Finding a crystal with a set maximum gap near the Fermi level among point defects in crystals that contain selenium

The task is to find, among 11 point defects in crystals that contain selenium, a crystal whose maximum gap near the Fermi level is 0.651 eV to within 0.050 eV. Each candidate is calculated separately using Quantum ESPRESSO with PBEsol.

The table below gives the change in volume per atom of each candidate, as known from earlier calculations.

```
candidate    crystal structure                      defect  change in volume (%)
MgZnSe2                   P3m1                    5.56% Sb                 1.326
ZnCdSe2                   P3m1                    5.56% Cl                 1.235
Cd5Te4Se                   R3m  Zn-doped, cell of 30 atoms                -1.293
Zn3HgSe2S2                Pmm2   P-doped, cell of 32 atoms                 0.062
LaCuSeO                 P4/nmm                      25% Sr                 2.788
Mg3ZnCd2Se6                 Cm                     8.33% P                -0.714
Na3CaYSe4                P-43m  La-doped, cell of 36 atoms                 1.414
Zn2Cd4Se5S                P3m1  Au-doped, cell of 36 atoms                 0.382
Cd3Se2S                   P3m1  Al-doped, cell of 36 atoms                -0.267
BeCd3SeS3                  R3m  Cl-doped, cell of 32 atoms                 0.852
ZnCdSeS                    R3m                    14.3% Br                 3.103
```

Earlier results for point defects in crystals that contain selenium show that those with a larger change in volume per atom mostly have a larger maximum gap near the Fermi level, and I used this to guide my choice.

Starting with Zn-doped Cd5Te4Se, I get 0.259 eV for the maximum gap near the Fermi level. Since the result is too low, I moved to Al-doped Cd3Se2S, whose change in volume per atom is larger at -0.267 %. The result is 0.560 eV. A straight line through the last two results puts the target at a change in volume per atom of about 0.043 %. Of the remaining candidates, P-doped Zn3HgSe2S2 comes nearest (0.062 %), and it gives 0.625 eV. This crystal is the one that matches the target of 0.651 eV, so the search is complete.